**A search over biaxial strain in the (0001) plane for a chosen in-plane stress of WS2 (P6_3/mmc)**

For WS2 (P6_3/mmc), the question was at which biaxial strain in the (0001) plane its in-plane stress would equal 2.560 GPa, to within 0.600 GPa. Runs with PBE+D3(BJ) in GPAW were made to answer it. Runs were possible at -2, -1, +1 and +2 % and at no intermediate or further settings.

At -2 %, the first run gave -6.556 GPa.
The value so far was too low. Since more stretching needs more tensile stress, the next run used +1 %, which gave 2.927 GPa.
Since this fell within the tolerance, the search stopped after two runs.
By interpolation between the runs, the value of exactly 2.560 GPa would have been obtained at about +0.88 %.